In this example we ask at which biaxial strain in the (001) plane the volume per atom of ZnSn3O4 (Pmm2) reaches 17.18 Å³, within 0.03 Å³. We answer the question with calculations using PBE+D3(BJ) in VASP. In the present case, a calculation can be run at -2.25, -1.5, -0.75 and 0 % only.

At 0 %, the calculated value is 17.38 Å³. Our result is too high, and we use what is known to decide the next step. As stretching a crystal usually gives it more volume, the appropriate setting is -0.75 %. With it we obtain 17.16 Å³. With this result the target is met within the tolerance. In total the search required two runs. An interpolation between the runs suggests that the value of exactly 17.18 Å³ corresponds to roughly -0.682 %.